# Finding the biaxial strain in the (010) plane that gives Au4Pd (C2/m) the wanted density

Let's find which biaxial strain in the (010) plane brings the density of Au4Pd (C2/m) to 18.15 g/cm³, within 0.03 g/cm³. The calculations use EAM in LAMMPS 22 Jul 2025. Runs exist for -3, -1.5, 0, +1.5 and +3 %. Those are the only settings we can pick from.

Our first setting is +1.5 %, and it gives 17.77 g/cm³. The value so far is too low. We know that stretching a crystal usually lowers its density, so the next setting should lie on the side that corrects this. That points to −1.5 %, which gives 18.14 g/cm³. At −1.5 %, with 18.14 g/cm³, we're within the tolerance, and we can stop after two runs.